# Screening crystals that contain titanium by density of states near the Fermi level

Target: a density of states near the Fermi level of 1.6 states/eV per atom, within 0.1 states/eV per atom. The candidates are 13 crystals that contain titanium. We run PBE calculations in GPAW 26.7.0, one crystal after another.

We already have volumes per atom for all candidates from earlier calculations. They are listed below.

| candidate | volume per atom (Å³) |
|---|---|
| Ti2SiGe (Pmmm) | 15.451 |
| TiTa (R-3m) | 18.082 |
| TiPtSi2 (Pmn2_1) | 14.673 |
| TiAu2 (I4/mmm) | 17.322 |
| Ti7Nb (Im-3m) | 17.238 |
| TiTaNb2C4 (P2/m) | 10.985 |
| Ti3NbN4 (P4/mmm) | 9.921 |
| Ti2AlGa (Cmmm) | 16.017 |
| Ti2NbMoC4 (P2/m) | 10.465 |
| Ti2AlAs (Imm2) | 16.765 |
| TiCo4W (F-43m) | 12.155 |
| TiTaSi2 (Pmm2) | 15.355 |
| TiAlCoNi (P4mm) | 12.741 |

In earlier results for crystals that contain titanium, candidates whose volume per atom is larger mostly have a density of states near the Fermi level that is higher. We rely on this when choosing.

For TiAu2, the first candidate, we get 0.6 states/eV per atom.

Below target. The next choice is TiTa, with a larger volume per atom of 18.082 Å³. Its result is 1.5 states/eV per atom.

TiTa meets the target with 1.5 states/eV per atom. The search took two runs.